# Adjusting the strain along [100] under uniaxial stress to give Ba2Sn3PbO9 (P4/mmm) a chosen volume per atom

For Ba2Sn3PbO9 (P4/mmm), the task is to find the strain along [100] under uniaxial stress at which the volume per atom comes to 14.18 Å³, give or take 0.01 Å³. The runs were done with r2SCAN in VASP. Since the calculations can only be done at 0, +1, +2 and +3 %, the question really comes down to which of these settings gets closest.

A first run at 0 % gives 13.96 Å³. The current result is too low, and stretching a crystal usually gives it more volume. Putting those two together, the next setting to try was +2 %. It gave 14.10 Å³. If the value changed linearly, the target would be reached near +3.1 %. So the next run is at +3 %, the nearest setting available, giving 14.18 Å³. That is close enough to 14.18 Å³, so no further runs were needed.